## Among crystals of three elements: which crystal has the minimum direct gap we need

We look for a minimum direct gap of 1.2 eV, within 0.1 eV, among 12 crystals of three elements. The minimum direct gap is calculated with PBE+U in VASP, one candidate at a time. We did not relax the structures with the same method. That step was done with r2SCAN. The table below gives the known mean atomic mass of each candidate.

```
candidate  structure  mean atomic mass (u)
Mg3Zn2O5        C2/m                 28.37
InCu7O4         C2/m                 51.97
MgZrO3           R3c                 32.71
CdCo2O4         Pmmn                 42.04
WMoO6           Imma                 46.97
Ga2HgSe4         I-4                 93.70
Na3AsSe3         R3c                 54.40
MgZnO2      I4_1/amd                 30.42
ZnGa2Se4         I-4                 74.39
MgCo2O4         Pmmn                 29.45
MgTiO3           R3c                 24.03
Zn5Te2Se3       Imm2                 81.90
```

Earlier results give us a rule of thumb for crystals of three elements. When the mean atomic mass is higher, the minimum direct gap is mostly smaller. This guides which candidate we try.

The first candidate is Na3AsSe3. Its minimum direct gap comes out as 1.9 eV.

We are above the target. So we look for a higher mean atomic mass. ZnGa2Se4, at 74.39 u, gives 1.6 eV.

Too high. The next candidate should have a higher mean atomic mass. We choose Zn5Te2Se3, whose mean atomic mass is 81.90 u, and get 1.1 eV.

This is the crystal we were looking for.